Search among films with (11-20) faces by electron affinity

Which of 10 films with (11-20) faces has an electron affinity of 2.34 eV, within 0.08 eV, is determined by calculating the electron affinity for one candidate at a time with PBEsol in Quantum ESPRESSO.

The mean nearest-neighbour distance of each candidate is known from earlier calculations and is listed below.

```
candidate,crystal structure,film,mean nearest-neighbour distance (Å)
Li2NbSbO6(11-20),R-3,5.1 Å,1.905
CdPb3S4(11-20),R-3m,8.2 Å,2.647
MgTiBi2O6(11-20),R-3,8.5 Å,2.000
SiC3(11-20),R3m,5.6 Å,1.519
Sc3C2F(11-20),P-3m1,6.6 Å,2.115
LaAgF4(11-20),R-3m,4.1 Å,2.205
In2PN(11-20),R3m,7.6 Å,2.217
KTlBr2(11-20),P-3m1,9.0 Å,3.134
ZnTe(11-20),wurtzite,6.4 Å,2.581
LiCoSeO(11-20),R3m,4.7 Å,1.962
```

A trend is known from earlier results for films with (11-20) faces: a larger mean nearest-neighbour distance mostly goes with a smaller electron affinity. It is applied here to guide the choice.

The first candidate is ZnTe(11-20), with a calculated electron affinity of 3.54 eV. As the last value lies above the target, KTlBr2(11-20), with a larger mean nearest-neighbour distance of 3.134 Å, follows. It yields 2.37 eV. This crystal is therefore the one sought, and the search ends after two runs.